# Search for a specified shear modulus in crystals that contain niobium

This section identifies which of 14 crystals that contain niobium reaches a shear modulus of 138.0 GPa to within 4.0 GPa. Each candidate is calculated in turn with PET-OMat-S in UPET.

The following table lists the mean nearest-neighbour distance of the candidates, taken from earlier calculations.

| candidate | structure | mean nearest-neighbour distance (Å) |
|---|---|---|
| TaNbC | P-3m1 | 2.194 |
| TaNbSe8 | P422 | 2.614 |
| Ta2NbGe6 | C222 | 2.681 |
| Nb2InCoS2 | Pm | 2.359 |
| Nb2RuWO8 | Cmm2 | 2.019 |
| ZrNb7N8 | P2/m | 2.197 |
| TiNbAl2Rh4 | Pmm2 | 2.601 |
| TaNb3Sb2As2 | Pmm2 | 2.697 |
| Nb8GaNi2Si | P422 | 2.586 |
| TiNb2C3 | Immm | 2.209 |
| HfNb5B4 | P4/m | 2.235 |
| Nb2WCN2 | Amm2 | 2.216 |
| ScNbSi4 | F222 | 2.597 |
| TaNb2WP4 | Amm2 | 2.508 |

The choice of candidates follows a trend from earlier results for crystals that contain niobium: a larger mean nearest-neighbour distance mostly comes with a lower shear modulus. Nb2WCN2 is calculated first and gives a shear modulus of 221.7 GPa. Being above the target, the result calls for a larger mean nearest-neighbour distance. The next candidate, TaNbSe8 at 2.614 Å, gives 33.4 GPa. Drawing a straight line through the last two points gives a mean nearest-neighbour distance of about 2.393 Å for the target. Nb2InCoS2, with 2.359 Å, is the nearest of those left and gives 55.5 GPa. Since the result falls short of the target, the next candidate has a smaller mean nearest-neighbour distance. This is HfNb5B4 (2.235 Å), which gives 152.2 GPa. The results indicate that the wanted crystal should have a mean nearest-neighbour distance between 2.235 Å and 2.359 Å, in line with the rule used to select candidates. None of the candidates not yet computed lies in this range. The closest value obtained was 152.2 GPa, for HfNb5B4, with 138.0 GPa as the target. The search comprised four runs in total.